Ta2NbN3 (Cm): lattice parameter b controlled by share of N replaced by C

Question: at which share of N replaced by C does the lattice parameter b of Ta2NbN3 (Cm) reach 2.9480 Å, within 0.0009 Å? Calculations with PET-MAD-S 1.6 in UPET 0.3.1 answer it. Runs are possible only at the following settings: 0, 5.56, 11.11 and 16.67 %.

The first run, at 16.67 %, gives 2.9605 Å. The value from the first run, taken at an end of the range, is too high. This leaves the settings on one side only, and 5.56 % comes next, giving 2.9486 Å. This matches the target of 2.9480 Å within the tolerance, so the search ends after two runs.